Here we have 10 crystals that contain indium, and we want the one whose band gap is 1.7 eV, within 0.1 eV. We'll compute band gap candidate by candidate with LDA in VASP. The structures themselves were relaxed beforehand with PBE.

We already have the mean atomic mass for every candidate, listed below.

```
candidate     structure  mean atomic mass (u)
InAlN2             R-3m                    42
LiInAg6O4          R-3m                    69
In2CoAu            Cmmm                   121
ScGaInN3           C2/c                    45
AlGaIn2N4            Pm                    48
InAuSn2           P-3m1                   137
ZnInCuSb2          Pmmm                    97
ScAl2InO6        P2_1/c                    31
Al2Ga2InAs5          Cm                    68
Al3In3Co2Au2         Pm                    94
```

For crystals that contain indium, a higher mean atomic mass has mostly gone with a smaller band gap in earlier results, so that's a useful guide here. First up is ScGaInN3: 1.5 eV. Too low. Next is ScAl2InO6, whose mean atomic mass is lower at 31 u, and it gives 1.9 eV. The linear estimate from the last two results says mean atomic mass should be about 38 u. We take InAlN2, with 42 u, the closest left, and get 1.7 eV. So the search stops here: this crystal is the one, found after three runs.